Matching a target bulk modulus within crystals of space group R-3m

Candidates from 13 crystals of space group R-3m are calculated one by one with PBE in VASP until one has a bulk modulus of 34.7 GPa within 6.0 GPa. Previously calculated volumes per atom of the candidates are given in the table below.

```
candidate  volume per atom (Å³)
NiO                        9.20
ScInN2                    12.28
NaBiF4                    15.69
ScTlTe2                   32.17
ZrMoSi2                   17.47
NaAsF4                    13.16
LuTlTe2                   34.22
MnO                       10.90
Li7Ag2N3                  11.81
TiTaSi2                   16.76
Cd2SeS                    22.22
NaSbF4                    14.86
Y3In2N5                   14.02
```

Since earlier results for crystals of space group R-3m show that a larger volume per atom mostly goes with a lower bulk modulus, the choice follows this trend.

The first candidate, MnO, gives 147.8 GPa. This is too high, so a crystal with a larger volume per atom follows: Cd2SeS (22.22 Å³), which gives 66.4 GPa. Being too high, the result calls for a larger volume per atom. ScTlTe2, with 32.17 Å³, gives 33.0 GPa. This is the crystal sought, and the search ends.